Among 13 crystals that contain oxygen, we seek one whose density is 10.19 g/cm³ within 0.20 g/cm³, calculating candidates one by one with PBE in VASP 6.6.1.

Known values of mean atomic mass for the candidates are as follows.

| candidate | structure | mean atomic mass (u) |
|---|---|---|
| ScTaO4 | Pbcn | 48 |
| MgCd2O3 | Cm | 50 |
| Sr2Br2O | Cmmm | 70 |
| Mg2HfTiO6 | R3m | 37 |
| NaH6SeO6F | R3 | 15 |
| TiTaPb2O6 | P4/mmm | 74 |
| TaRu3O8 | Cmmm | 51 |
| ZrTiGe2O6 | Fm-3m | 38 |
| ZnSn3O4 | P4/mmm | 61 |
| Hf4Al2CO | P-3m1 | 99 |
| TiGeO4 | Pmn2_1 | 31 |
| CrNiO3 | R3 | 32 |
| MgZnO2 | P-6m2 | 30 |

Earlier results for crystals that contain oxygen show that those with a higher mean atomic mass mostly have a higher density, and this guides the choice of candidates.

1. For ScTaO4, the first candidate, the result is 6.80 g/cm³.
2. A value that is too low calls for a higher mean atomic mass, so TiTaPb2O6, whose mean atomic mass is 74 u, is calculated next, giving 9.33 g/cm³.
3. The next candidate, Hf4Al2CO, has a higher mean atomic mass of 99 u, chosen because the last result was too low. Its result is 10.23 g/cm³.

This crystal meets the target of 10.19 g/cm³, so the search ends after three runs.